The biaxial strain in the (0001) plane at which Al2O3 (R-3c) attains a given mean nearest-neighbour distance

For Al2O3 (R-3c), the aim is a mean nearest-neighbour distance of 1.857 Å, within 0.002 Å, by adjusting the biaxial strain in the (0001) plane. Each run is calculated with PET-OMat-S in UPET 0.3.1. Runs could be performed at -1.5, -0.75, 0, +0.75 and +1.5 % and at no other settings.

A first calculation at 0 % gives 1.873 Å. The result is too high, and because stretching a crystal usually moves its atoms apart, the search moves to −0.75 %, where the value is 1.865 Å. A linear estimate from the last two runs puts the target near −1.50 %. The closest setting available is −1.5 %, which gives 1.857 Å. With this value inside the tolerance, no further runs are needed.